# Search over share of W replaced by In for a specified mean nearest-neighbour distance of W (bcc)

The question is at which share of W replaced by In the mean nearest-neighbour distance of W (bcc) reaches 2.815 Å, within 0.020 Å. Calculations with PW91 in GPAW are used to answer it. No settings other than 0, 25, 50, 75 and 100 % could be computed in this series.

At 100 %, the result was 3.287 Å. Because the first run was made at the extreme setting and its result was too high, the search can proceed in one direction only. The run at 75 % followed and gave 3.037 Å. A straight line through the last two runs reaches the target at about 53 %. The nearest available setting, 50 %, gave 2.869 Å. The change was in the right direction but insufficient, so the setting was moved further, to 0 %. It gave 2.757 Å. A linear estimate from the last two results places the target near 26 %. The run at 25 %, the closest setting available, gave 2.811 Å. This result falls within the accepted tolerance around the target of 2.815 Å. No further setting was tested.